We search for the biaxial strain in the (0001) plane that gives Zr2AgC (P6_3/mmc) a density of states near the Fermi level of 0.78 states/eV per atom within 0.01 states/eV per atom. The density of states near the Fermi level is calculated with LDA in SIESTA 5.4.2. The crystal structures had been relaxed beforehand with a different method, PBEsol. Only the settings -1, -0.5, 0, +0.5 and +1 % are available for calculation.

The search starts at 0 %, which gives 0.81 states/eV per atom. Too high a value results. A second run at +0.5 % is made to find the direction and gives 0.84 states/eV per atom. From a straight line through the last two results, the target lies at about -0.50 %. The next run is at -0.5 % and gives 0.78 states/eV per atom. The target is met within the tolerance. The search ends with this run.